Calculations with r2SCAN in GPAW are used to find the pressure at which ScAlN2 (R3m) has a lattice parameter a of 3.2221 Å, to within 0.0050 Å. Calculations are available for 0, 4, 8 and 16 GPa only.

A first run at 16 GPa gives 3.1645 Å. So far the value is too low. 4 GPa is tried next, since pressure usually shortens the lattice parameters. It gives 3.2316 Å. Since the target is bracketed by the runs at 4 GPa and 16 GPa, the next run is made at 8 GPa, between the two. It yields 3.2076 Å. No setting meets the target. The neighbouring settings 4 GPa and 8 GPa give results on either side of 3.2221 Å, but neither lies within the tolerance. The closer of the two is 4 GPa, with 3.2316 Å. Linear interpolation between them reaches the target at about 5.6 GPa.